### The density of LiAlSi (half-Heusler) as a function of pressure, with a search for a target value

At which pressure does the density of LiAlSi (half-Heusler) reach 2.238 g/cm³, within 0.010 g/cm³? I answer this with PBEsol calculations in GPAW 26.7.0. I can give results for 0, 2.5, 5, 7.5 and 10 GPa only, since these are the settings at which runs are possible.

My first run is at 0 GPa and yields 1.992 g/cm³. The value so far is too low. Since pressure raises the density, I moved to 2.5 GPa, which gave 2.064 g/cm³. A straight line through the last two runs reaches the target at about 8.5 GPa. The nearest available setting is 7.5 GPa, which gives 2.189 g/cm³. Drawing a straight line through the last two results, I expect the target at about 9.5 GPa. At 10 GPa, the nearest setting, I get 2.245 g/cm³. This result is within the tolerance, which ends the search after four runs.